Calculations with MACE-MPA-0 in MACE 0.3.16 are used to search 12 crystals of three elements for one with a formation energy of -1.477 eV/atom, within 0.050 eV/atom. Only one candidate is calculated at a time.

For each candidate, the mean nearest-neighbour distance has been calculated previously. These values are collected in the table.

| candidate | structure | mean nearest-neighbour distance (Å) |
|---|---|---|
| Cd3SiO | Imma | 2.43 |
| GaIn4Sb5 | Imm2 | 2.79 |
| TiNb2N3 | Immm | 2.15 |
| Zr3CN2 | C2/m | 2.30 |
| BiAsO4 | I4_1/a | 1.85 |
| TiPtSi2 | Pmn2_1 | 2.52 |
| ScInN2 | Pmm2 | 2.27 |
| In4CuPd | I422 | 2.82 |
| NaBiTe2 | I4_1/amd | 3.14 |
| Ru4WMo3 | P-6m2 | 2.73 |
| LuIr3B2 | P6/mmm | 2.34 |
| Fe3Ni8Pt | C2/m | 2.51 |

The selection is guided by earlier results for crystals of three elements, in which a larger mean nearest-neighbour distance mostly accompanies a higher formation energy. A first calculation is made for GaIn4Sb5, giving -0.124 eV/atom. A value above the target calls for a crystal with a smaller mean nearest-neighbour distance. The choice falls on BiAsO4 (1.85 Å), which yields -1.473 eV/atom. The search is concluded here, as this crystal gives the required value.